# Search among crystals of space group P4/mmm for a target band gap

This section searches 13 crystals of space group P4/mmm for a band gap of 3.64 eV, within 0.10 eV. Calculations are done individually with GPAW, using HSE06@PBE. All calculations used geometries relaxed beforehand with PBEsol. For all candidates the mean atomic mass is available in advance:

```
candidate	mean atomic mass (u)
Cs2LiBiBr6	96.12
Sr2SO	55.82
Li4BN2Cl	12.75
RbKF2	40.64
CsNaSn2Cl6	60.60
CaZr2SnO6	43.72
CsAgPb2Br6	113.46
Sr2NbAlO6	39.11
BaZr2SnO6	53.45
TaInGe2O6	53.70
Tl2BrCl	131.03
K4SrSe2I2	72.86
SrZr2SnO6	48.48
```

In earlier results for crystals of space group P4/mmm, mean atomic mass and band gap mostly change in opposite directions. Candidates are chosen accordingly. Starting with RbKF2, the result is 7.85 eV. Since the value is above the target, Tl2BrCl is chosen next for its higher mean atomic mass of 131.03 u. It yields 2.46 eV. Fitting a straight line to the last two points, the target corresponds to a mean atomic mass near 111.24 u. CsAgPb2Br6, at 113.46 u, is the nearest candidate left and yields 1.68 eV. With CsAgPb2Br6 the deviation increased, against the expected trend. The mean atomic mass alone does not account for the result, so further runs follow. Since the value is below the target, K4SrSe2I2 is chosen next for its lower mean atomic mass of 72.86 u. It yields 2.71 eV. Since the value is below the target, Sr2SO is chosen next for its lower mean atomic mass of 55.82 u. It yields 3.71 eV. This meets the target of 3.64 eV, so the search ends with this crystal after five runs.